Using PBE in VASP 6.6.1, we calculate the surface energy of 12 films that contain gallium one at a time until one reaches 0.676 J/m², within 0.040 J/m².

As a starting point, the following table gives the mean nearest-neighbour distance of each candidate, taken from earlier calculations.

| candidate | crystal structure | film | mean nearest-neighbour distance (Å) |
|---|---|---|---|
| GaInN2(11-20) | R3m | 10.2 Å | 1.981 |
| Al2GaP2N(100) | I-4m2 | 5.5 Å | 2.114 |
| GaInAsP(11-20) | P3m1 | 8.3 Å | 2.437 |
| MnGa(110) | P4/mmm | 7.7 Å | 2.628 |
| Ga2Te3(010) | Cc | 6.4 Å | 2.602 |
| GaIn3Sb4(010) | Cm | 6.9 Å | 2.784 |
| AlGaBiAs(11-20) | R3m | 6.5 Å | 2.560 |
| AlGa2As2P(11-20) | P3m1 | 6.0 Å | 2.417 |
| AlGaInP3(010) | Cm | 6.0 Å | 2.391 |
| ScGaN2(010) | Pmmn | 9.0 Å | 2.152 |
| MgAlGaO4(11-20) | R3m | 4.8 Å | 1.842 |
| AlGaO3(001) | C2/m | 11.2 Å | 1.837 |

Among films that contain gallium, a larger mean nearest-neighbour distance has mostly gone together with a lower surface energy in earlier results, and the search makes use of this.

1. We begin with GaInAsP(11-20), for which the calculation gives 0.470 J/m².
2. As the value is too low, the next candidate should have a smaller mean nearest-neighbour distance. For AlGaInP3(010), with 2.391 Å, the calculation gives 0.767 J/m².
3. Since the value is too high, we move to a crystal with a larger mean nearest-neighbour distance, namely AlGa2As2P(11-20) at 2.417 Å. Its result is 0.693 J/m².

This crystal is therefore the one being looked for, and the search stops.